**Setting the elastic constant C12 of Zr (hcp) by pressure**

The target is an elastic constant C12 of 67.00 GPa for Zr (hcp), within 0.90 GPa. To find the pressure that gives it, runs with PET-OMAD-S in UPET were made. At present, runs can be set up at 0, 1.5, 3 and 4.5 GPa only.

A first run at 4.5 GPa results in 84.13 GPa. Because the opening run already used the outermost setting and came out too high, the search could move in one direction only. The next run used 3 GPa, with the result 77.37 GPa. From a linear estimate through the last two runs, the target lies at about 0.7 GPa. The closest setting, 0 GPa, gives 66.40 GPa. That is close enough to 67.00 GPa, so the search stops after three runs.